# A search through films that contain selenium for a wanted band gap

Which of 13 films that contain selenium has a band gap of 0.492 eV, within 0.100 eV? To answer this, the band gap was calculated one candidate at a time using PBEsol in GPAW.

Earlier calculations provide the mean nearest-neighbour distance of all the candidates, and these values are collected in the following table.

| candidate | crystal structure | film | mean nearest-neighbour distance (Å) |
|---|---|---|---|
| Zn3BeSeS3(11-20) | P3m1 | 9.4 Å | 2.2217 |
| TiSe(010) | Pnma | 5.1 Å | 2.4695 |
| GeSnTeSe(010) | Cm | 10.4 Å | 2.6876 |
| SnSe2(110) | I-42d | 8.2 Å | 2.4757 |
| RbBSe3(010) | P2_1/c | 12.3 Å | 2.3232 |
| Cd2TeSe(100) | Pmn2_1 | 6.7 Å | 2.6342 |
| Zn2SeS(010) | Cm | 3.9 Å | 2.2736 |
| TeSe(100) | C2 | 5.6 Å | 2.7662 |
| Mg3Se2S(11-20) | P3m1 | 6.2 Å | 2.4549 |
| Ge4TeSeS2(010) | Cm | 4.0 Å | 2.4994 |
| Cd5SeS4(100) | Imm2 | 4.2 Å | 2.4545 |
| Cd3TeSeS(11-20) | P3m1 | 6.5 Å | 2.5627 |
| Sn3Te2Se(010) | C2/m | 19.7 Å | 2.9446 |

Earlier results for films that contain selenium show that those with a larger mean nearest-neighbour distance mostly have a smaller band gap, and this trend was used to guide the choice of candidates.

The search begins with SnSe2(110), for which the calculation gives 1.125 eV. Because the last result is too high, Cd2TeSe(100) was taken next, as its mean nearest-neighbour distance of 2.6342 Å is larger, and the calculation gives 1.483 eV. Contrary to the rule of thumb, the result for Cd2TeSe(100) went away from the target, showing that the mean nearest-neighbour distance is not all that counts, and so the search carries on. Since the result is too high, I chose a crystal with a larger mean nearest-neighbour distance next, namely TeSe(100) (2.7662 Å), and it gives 0.000 eV. Drawing a straight line through the last two results, the target would be reached at a mean nearest-neighbour distance of about 2.7224 Å, so the nearest remaining candidate, GeSnTeSe(010) (2.6876 Å), was calculated next and gives 0.470 eV. That is within the tolerance, which identifies this crystal as the one being searched for.